# The share of S replaced by Se at which BiSCl (Pnma) reaches a set mean nearest-neighbour distance

At which share of S replaced by Se does the mean nearest-neighbour distance of BiSCl (Pnma) come to 2.7365 Å, within 0.0050 Å? The search answers this with rev-vdW-DF2 calculations in VASP. Calculations are available only at 0, 25, 50, 75 and 100 %.

Run 1 is at 75 % and gives 2.8175 Å. This value is too high. One run does not show which way to go. A second run is therefore made at 100 %. It gives 2.8474 Å.

A straight line through the last two runs reaches the target at about 7 %. The nearest available setting is 0 %. It gives 2.7395 Å. The target of 2.7365 Å is met at 0 %, with 2.7395 Å. In total, three runs were needed.